# Biaxial strain in the (001) plane as a control on the band gap of Sr2ZrHfO6 (P2_1/c)

This search targets a band gap of 3.67 eV, within 0.02 eV, for Sr2ZrHfO6 (P2_1/c). The variable is the biaxial strain in the (001) plane, and PBE calculations in VASP 6.6.1 supply each value. We restrict the runs to 0, +0.8, +1.6 and +2.4 %, and no intermediate settings are computed.

We begin at 0 % and obtain 3.84 eV. With the first run at the edge of the range and its value too high, every remaining candidate lies on one side. The search turns to +0.8 % and obtains 3.79 eV. A linear estimate places the target at about +2.72 %. Taking the nearest available setting, +2.4 %, we obtain 3.61 eV. From the last two runs, a linear estimate gives about +1.87 %. The nearest setting we can use is +1.6 %, which yields 3.71 eV. Neither +1.6 % nor +2.4 % brings the result within the tolerance, although the target of 3.67 eV lies between their values. The search therefore reports +1.6 % as the closest, with 3.71 eV, and estimates from a straight line between the two that the target lies at about +1.92 %.